We look for the strain along [0001] under uniaxial stress that gives AlBiO3 (R3c) a minimum direct gap of 3.109 eV, within 0.003 eV. Each run is a PW91 calculation in FLEUR MaX-R8.1. Before these calculations, the structures had been relaxed with PBEsol. Runs were possible at a fixed set of settings only. These were -2.4, -1.2, 0, +1.2 and +2.4 %.

The search begins at +1.2 %, with a result of 3.102 eV. The result is below the target. We need a second point to learn the direction. At +2.4 %, we get 3.119 eV. So the search stops here. The results for +1.2 % and +2.4 %, which are neighbours, enclose 3.109 eV. Still, neither is within the tolerance. The closer result belongs to +1.2 %: 3.102 eV. A straight line between the two would meet the target at about +1.7 %.